At which biaxial strain in the (0001) plane does the minimum direct gap of HfSnS4 (P-3m1) reach 1.917 eV, within 0.006 eV? We answer this with calculations using r2SCAN in GPAW. The geometry of each crystal comes from an earlier relaxation with PBE+D3(BJ), a separate method. Runs are available at -0.8, 0, +0.8 and +1.6 % and at no other settings.

A first calculation at 0 % yields 1.963 eV. That is too high. With one run we cannot yet tell which way to go, so we try +0.8 % next and get 2.003 eV.

A linear estimate from the last two runs points to about -0.92 %. The nearest setting available is -0.8 %, and there the result is 1.916 eV. With 1.916 eV at -0.8 %, the target is met, and the search is done after three runs.